# Finding a target maximum zone-centre phonon frequency without LO shift among crystals that contain tin

Starting from 10 crystals that contain tin, candidates were calculated one by one with PBEsol in the unnamed code to find one with a maximum zone-centre phonon frequency without LO shift of 580 cm⁻¹, within 20 cm⁻¹.

For each candidate, the bulk modulus from earlier calculations is given here.

```
candidate              bulk modulus (GPa)
Si3Sn (R3m)                         73.68
Sn5C3 (P-43m)                       89.61
SiGeSnN4 (P2_1/m)                  175.99
Cd2SnO4 (Pbam)                     149.09
Zr6AlSnC2 (Fm-3m)                  145.60
ThPdSn (half-Heusler)              109.23
Ca3SnSe4 (Pmmm)                     52.24
Ti2GeSnO6 (P4/mmm)                 193.95
InAg6Sn (Fm-3m)                    101.96
Th2Sn (I4/mcm)                      79.94
```

Among crystals that contain tin, a higher bulk modulus mostly went with a higher maximum zone-centre phonon frequency without LO shift in earlier results, and the search made use of this.

The first candidate was ThPdSn, with a maximum zone-centre phonon frequency without LO shift of 140 cm⁻¹.

The result was below the target, and the next candidate was chosen with a higher bulk modulus. This was SiGeSnN4 (175.99 GPa), which gave 960 cm⁻¹.

From the last two results, a straight line pointed to a bulk modulus of about 145.05 GPa. The remaining crystal closest to this was Zr6AlSnC2, with 145.60 GPa. Its result was 589 cm⁻¹.

The target of 580 cm⁻¹ was met by Zr6AlSnC2, at 589 cm⁻¹, after three runs.